### Setting the biaxial strain in the (001) plane to match a wanted volume per atom for In2Ge2O7 (Fd-3m)

The question here is at which biaxial strain in the (001) plane the volume per atom of In2Ge2O7 (Fd-3m) reaches 11.19 Å³, within 0.03 Å³. We answer it with CHGNet 0.3.0 calculations in the chgnet package. Calculations are possible at 0, +1.2, +2.4 and +3.6 %, and at no other settings.

At 0 %, the first calculation comes out at 11.00 Å³. Running +1.2 % next gives 11.18 Å³. This setting was chosen because the value was too low and stretching a crystal usually gives it more volume. This is within the tolerance of the target, so the search stops here.